Using CP2K at the PBE level, we search for the pressure at which the band gap of AlInCdO4 (R3m) equals 0.971 eV within 0.010 eV. Calculations could be carried out only at 0, 5, 10 and 15 GPa.

The first run, at 0 GPa, gives 0.869 eV. A result that is too low at the outermost setting leaves only one direction open. The subsequent run therefore used 5 GPa, for which the value was 0.973 eV. This value lies within the tolerance, and the search therefore ends after two runs.